For ZnTe (zinc blende), an ionisation energy of 5.692 eV is wanted, within 0.010 eV. The thickness of a film with (110) faces that gives it is found from HSE06@PBE calculations in GPAW. A separate method, PBE, was used earlier to relax the structures. The runs are limited to 4.4, 6.6, 8.7 and 10.9 Å.

First, 4.4 Å is tried. It gives 5.941 eV. Too high a value was returned by the first run. That run had been made at an extreme setting. For this reason the remaining candidates all lie on one side, and 6.6 Å is taken next. The result is 5.766 eV. The direction was right, but the step was too short. The next run is made at 8.7 Å. The result is 5.731 eV. The last step went the right way, but not far enough. So 10.9 Å is tried, further on. It gives 5.691 eV. The target of 5.692 eV is therefore reached within the tolerance. The search stops here.